# Finding the pressure that gives TaN (P-62m) a chosen mean nearest-neighbour distance

For TaN (P-62m) I look for the pressure at which the mean nearest-neighbour distance comes to 2.082 Å, within 0.001 Å, using SevenNet-l3i5 calculations in SevenNet 0.13.0. Keep in mind that the only settings I am able to compute are 0, 3, 6 and 9 GPa.

At 3 GPa I obtain 2.088 Å. The value so far is too high. Since pressure usually brings the atoms closer together, I move to 6 GPa, which gives 2.082 Å. That is within the tolerance, so I stop here.